This memo tracks a search over 8 crystals of space group I4/mmm. Target density: 12.65 g/cm³, within 0.40 g/cm³. Runs use LDA in VASP, one crystal at a time.

Known mean atomic mass for all candidates:

```
candidate	mean atomic mass (u)
Pd	106.42
BaC2	53.78
Na	22.99
CaC2	21.37
HfH2	60.17
Br	79.90
SrC2	37.21
MnAu2	149.63
```

Guide for the choice: among crystals of space group I4/mmm, a higher mean atomic mass has mostly come with a higher density in earlier results.

BaC2 is calculated first and gives 4.11 g/cm³.

Too low. Next is a crystal with a higher mean atomic mass: MnAu2, at 149.63 u. It gives 16.05 g/cm³.

Too high. Next is a crystal with a lower mean atomic mass: Pd, at 106.42 u. It gives 12.47 g/cm³.

The target was 12.65 g/cm³. This crystal meets it, so the search stops.